We search 8 films with (11-20) faces for a crystal with an ionisation energy of 2.79 eV, accepting deviations up to 0.06 eV. Each candidate is calculated separately with r2SCAN+D3(BJ)-ATM in the unnamed code. As a preliminary step, the crystal structures had been relaxed with r2SCAN, and these structures were then used unchanged. The table below gives, for each candidate, the band gap obtained in earlier calculations.

```
candidate           crystal structure    film  band gap (eV)
Cd3Hg2Se2S3(11-20)                R3m   6.4 Å           1.52
AlGa4As5(11-20)                   R3m   8.0 Å           1.34
AlGa2AsP2(11-20)                 P3m1   5.9 Å           0.70
LiNbO2(11-20)                P6_3/mmc   5.7 Å           0.20
GaInS3(11-20)                     R3c  12.7 Å           1.83
ZnCdSe2(11-20)                   P3m1   8.2 Å           2.22
Zn4SeS3(11-20)                   P3m1   9.6 Å           2.87
TiO2(11-20)                    P6_222  12.4 Å           3.65
```

Since earlier results for films with (11-20) faces show a higher ionisation energy mostly accompanying a larger band gap, this relation serves as a guide in the search.

1. For Zn4SeS3(11-20), with which the search opens, the result is 6.20 eV.
2. The result is above the target, so we continue with LiNbO2(11-20), a candidate with a smaller band gap (0.20 eV), and obtain 2.78 eV.

The crystal therefore matches the target within the tolerance and is the one the search was looking for.